The aim here is to find the pressure at which the density of Mg3Zn2CdO6 (P3m1) reaches 5.691 g/cm³ within 0.010 g/cm³, using PET-OMat-S+D3(BJ) calculations in UPET 0.3.1. Runs are available at 0, 2.5, 5 and 7.5 GPa and at no other settings, which means the setting in question can only be one of these.

Starting at 0 GPa, the calculation gives 5.601 g/cm³. It is known that pressure raises the density. With the current value too low, this pointed the search toward 2.5 GPa, and the run there gave 5.686 g/cm³. This satisfies the tolerance, and the search is complete.